The biaxial strain in the (001) plane at which Pd3As (I-4) reaches the wanted volume per atom

I looked for the biaxial strain in the (001) plane at which Pd3As (I-4) has a volume per atom of 15.448 Å³, within 0.020 Å³. The runs used PET-MAD-S 1.6 in UPET 0.3.1. The calculations can only be done at -2, -1, 0, +1 and +2 %, so those are the values to pick from.

The first run, at 0 %, gave 15.307 Å³.

The value so far is too low. We know that stretching a crystal usually gives it more volume. So I tried +2 % next. It gives 15.489 Å³.

0 % and +2 % give results on either side of the target. So I went to +1 % in between, which gave 15.395 Å³.

Neither +1 % nor +2 % is within the tolerance, though 15.448 Å³ lies between their results. They are neighbours, so nothing is left to try. The nearer one is +2 %, at 15.489 Å³. A linear estimate gives about +1.6 %.